We're looking among 14 crystals of space group I-42d for one with a band gap of 0.69 eV, to within 0.09 eV. We work through them one by one, using LAK in VASP 6.6.1. The atomic positions and cells were relaxed with r2SCAN first.

Here's the mean atomic mass of each candidate, which we already know:

```
candidate	mean atomic mass (u)
SiPbP2	74.3
Sn3Pb	140.8
Ti2GaPt2Sb	112.9
InAlN2	42.5
InCuTe2	108.4
GaCuS2	49.3
SiSnAs2	74.2
GaInN2	53.1
ZnSnP2	61.5
CdPbAs2	117.4
InSn3	117.7
BeSiAs2	46.7
MgZnS2	38.5
KGaTe2	91.0
```

For crystals of space group I-42d, a higher mean atomic mass has mostly gone with a smaller band gap in earlier results, so that's a useful guide here.

We begin with ZnSnP2 and get a band gap of 1.76 eV.

Too high. Next is KGaTe2, whose mean atomic mass is higher at 91.0 u, and it gives 1.92 eV.

So KGaTe2 took us further from the target, even though mean atomic mass said otherwise. Mean atomic mass is only a rough guide, and the search continues. Since the result is above the target, we pick CdPbAs2 with its higher mean atomic mass of 117.4 u. That gives 0.00 eV.

From a straight line through the last two results, the target sits at about 107.9 u in mean atomic mass. Nearest of the remaining candidates is InCuTe2 (108.4 u), which gives 0.65 eV.

This one meets the target of 0.69 eV within the tolerance, which makes it the crystal we were after.